## Selection among crystals that contain antimony by shear modulus

Among 12 crystals that contain antimony we look for a crystal whose shear modulus is 44.4 GPa to within 0.9 GPa. Each candidate is calculated separately with PET-OMAD-S, using UPET.

The volume per atom of each candidate is known from earlier calculations and is listed below.

```
candidate	volume per atom (Å³)
InSb (zinc blende)	34.60
VFeSb (half-Heusler)	15.61
Mg6SbAsP2 (C2/m)	23.35
Al2InSb3 (I-4m2)	30.82
BeSnSb2 (I-42d)	27.46
RbCdSb (P4/nmm)	33.01
Ga2In2Sb3P (P-42m)	29.05
Sc4SbAs3 (Pm-3m)	21.08
In2B2Sb3P (P3m1)	23.07
Al3Ga3SbAs3P2 (Cm)	22.74
Ag6SiSb (Pmm2)	17.38
In5Sb3As2 (Imm2)	31.92
```

For crystals that contain antimony, earlier results suggest that a larger volume per atom usually comes with a lower shear modulus, so the choice follows that trend.

First, In2B2Sb3P is calculated, with a shear modulus of 29.2 GPa. The value is too low. Moving to a smaller volume per atom, we calculate VFeSb, whose volume per atom is 15.61 Å³, and obtain 43.8 GPa. Since this value is within the tolerance of the target, the crystal is the one sought, found after two runs.